## Identifying, among crystals of two elements, a crystal with a given minimum optical phonon frequency

Which of 11 crystals of two elements comes to a minimum optical phonon frequency of 64 cm⁻¹, within 7 cm⁻¹, was determined through successive PBE calculations in GPAW, one candidate per run.

The bulk modulus of each candidate is known from earlier calculations and is listed in the following table.

| candidate | bulk modulus (GPa) |
|---|---|
| Fe3Si (Fm-3m) | 214.1 |
| NbTe4 (P4/mcc) | 31.9 |
| Ga2Pt (antifluorite) | 111.9 |
| LaAl2 (cubic Laves) | 67.2 |
| SrSi2 (CdI2 type) | 55.1 |
| Al2Pd (antifluorite) | 109.9 |
| Ge3N4 (I-43d) | 180.4 |
| NaBi (P4/mmm) | 29.0 |
| SiC (P6_3mc) | 214.0 |
| GaAs (wurtzite) | 61.2 |
| ScAl3 (Cu3Au type) | 86.8 |

For crystals of two elements, earlier calculations indicate that the minimum optical phonon frequency is mostly higher where the bulk modulus is higher. The search made use of this. The first candidate is Al2Pd, whose minimum optical phonon frequency comes out as 232 cm⁻¹. The result lies above the target, and the search moves to a lower bulk modulus. For NbTe4 (31.9 GPa) the calculation yields 65 cm⁻¹. Its result meets the target of 64 cm⁻¹ within the tolerance, which identifies it as the crystal sought.